# Searching crystals with the Heusler structure for a target elastic constant C12

Which of 13 crystals with the Heusler structure has an elastic constant C12 of 243.85 GPa, to within 8.00 GPa? We calculate the elastic constant C12 one candidate at a time with PET-OMat-S in UPET 0.3.1. For each candidate the volume per atom is already known from earlier calculations:

```
candidate  volume per atom (Å³)
Li2AgAu                    15.6
Li2InCu                    15.6
GaCoW2                     14.3
Li2LaPb                    22.7
InCo2Ge                    14.0
HfV2Si                     14.8
VFe2Si                     11.1
AlCo2Mo                    12.7
V2WMo                      14.6
LiIn2Ru                    17.4
AlNi2Ge                    12.2
NiAg2Ru                    15.3
TiCu2Ag                    14.3
```

For crystals with the Heusler structure, earlier results suggest that as the volume per atom rises, the elastic constant C12 tends to fall. That helps in choosing which candidate to try. The search begins with LiIn2Ru. Its calculated elastic constant C12 is 79.23 GPa. Since the value is too low, we move to VFe2Si, which has a smaller volume per atom (11.1 Å³). The result is 249.23 GPa. The search ends here, since this crystal is the one sought.